# Required biaxial strain in the (100) plane for a target mean nearest-neighbour distance in Zr3TiO8 (C222)

We need the biaxial strain in the (100) plane that brings the mean nearest-neighbour distance of Zr3TiO8 (C222) to 2.0357 Å, within 0.0005 Å. Runs are made with MACE-MPA-0 in MACE. The calculations cover -2.25, -1.5, -0.75 and 0 %. No other settings are available.

The first run is at 0 %. It gives 2.0416 Å. The last result was too high. The next step follows because stretching a crystal usually moves its atoms apart. It is -1.5 %, which gives 2.0355 Å. The result is close enough to 2.0357 Å. The search ends here, after two runs. Between the runs, the interpolated setting for 2.0357 Å is about -1.451 %.